Looking for the strain along [100] under uniaxial stress that puts the phonon-limited electron mobility at 300 K across the stress of AlBAs2 (P-4m2) at 144 cm²/(V s) to within 4 cm²/(V s), using PBEsol calculations in Quantum ESPRESSO 7.5. For the mobility, the bands were fitted to HSE06 in VASP, and the electron–phonon couplings come from a GGA in Quantum ESPRESSO. The available settings are limited to -0.5, 0, +0.5 and +1 %, and the answer must be sought among these.

Starting point -0.5 %, result 227 cm²/(V s). Since the first run already used an extreme setting and its value was too high, the search can only move one way. 0 % is next and gives 210 cm²/(V s).

That moved toward the target but fell short, so a run further on at +1 % gives 144 cm²/(V s). This falls within the tolerance of the target, and the search ends after three runs.